Biaxial strain in the (0001) plane as a route to a target electronic permittivity in AlN (wurtzite)

To find the biaxial strain in the (0001) plane that brings the electronic permittivity of AlN (wurtzite) to 4.61 within 0.01, runs with PBEsol in the unnamed code are made at several settings. Runs could be performed at 0, +1.2, +2.4 and +3.6 % and at no other settings.

At 0 %, the first run yields 4.57. With the first run placed at the extreme end of the range and its result too low, the search could only move in one direction. +1.2 % was therefore tried next, giving 4.61. Since this is within the tolerance of the target value, the search was complete after two runs.